Biaxial strain in the (100) plane needed for a given effective hole mass in Mo4Se3S5 (Cm)

Which biaxial strain in the (100) plane gives Mo4Se3S5 (Cm) an effective hole mass of 1.001 mₑ, to within 0.010 mₑ? LDA runs in SIESTA 5.4.2 settle this. All calculations use structures relaxed earlier with r2SCAN+D3(BJ). Runs are possible only at the following settings: -3.6, -2.4, -1.2 and 0 %.

At -3.6 % the first run gives 1.119 mₑ.

An extreme setting was tried first, and its value is too high. The search therefore moves to the remaining side, starting with -2.4 %, which yields 1.005 mₑ.

That is within the tolerance. The search stops here, after two runs.